Among 11 crystals of space group C222, we look for one with a maximum zone-centre phonon frequency without LO shift of 665 cm⁻¹, to within 8 cm⁻¹. Calculations use PET-OMat-S in UPET, one candidate per run. The candidates and their volume per atom, as found in earlier calculations, are these:

```
candidate,volume per atom (Å³)
In3Ge2BiS8,22.8
Ti2Al6Mo,16.3
Na2Zn3GeAs4,22.3
Hf3NbSi8,15.8
TaNb2Ge6,16.5
Y2Sc5GaN8,12.2
Hf3TaSi8,15.8
Hf3VSi8,15.4
TaVSi4,13.8
GaInSb2,26.3
Ti2NiSi3,13.8
```

Earlier results for crystals of space group C222 show that those with a larger volume per atom mostly have a lower maximum zone-centre phonon frequency without LO shift. We use this to guide the choice.

1. First up is GaInSb2, which gives 149 cm⁻¹.
2. Because the result is too low, Y2Sc5GaN8 is calculated next. Its volume per atom of 12.2 Å³ is smaller, and it yields 670 cm⁻¹.

This crystal meets the target, and the search ends after two runs.